Finding the strain along [0001] under uniaxial stress that gives TiCrSiC (R3m) a target mean nearest-neighbour distance

At which strain along [0001] under uniaxial stress does the mean nearest-neighbour distance of TiCrSiC (R3m) reach 2.141 Å, within 0.001 Å? Calculations with r2SCAN in VASP answer this. Runs are possible at -4.5, -3, -1.5 and 0 % and at no other setting.

A first run is made at 0 %, and it gives 2.148 Å. The value so far is too high. Since stretching a crystal usually moves its atoms apart, the next setting to try is -3 %, which gives 2.141 Å. The search is therefore complete after two runs, with the result within the tolerance.